At which shear strain between [001] and [010] does the band gap of B6AsP5 (Cm) come to 1.68 eV, to within 0.02 eV? Calculations with HSE06 in VASP 6.6.1 are used to find out. Structures were taken from a prior relaxation with r2SCAN. Settings other than 0, +1.12, +2.25 and +3.38 % cannot be run.

The first run, at +3.38 %, gives 1.57 eV. Because the first run was made at an end setting and gave a value below the target, the search can continue on one side only. The next run uses +1.12 % and gives 1.79 eV. The linear estimate is +2.3 %. The next run is therefore at +2.25 %, and it gives 1.69 eV. This is within the tolerance, and the search ends.

The following table lists all runs in chronological order.

```
strain (%),band gap (eV)
3.38,1.57
1.12,1.79
2.25,1.69
```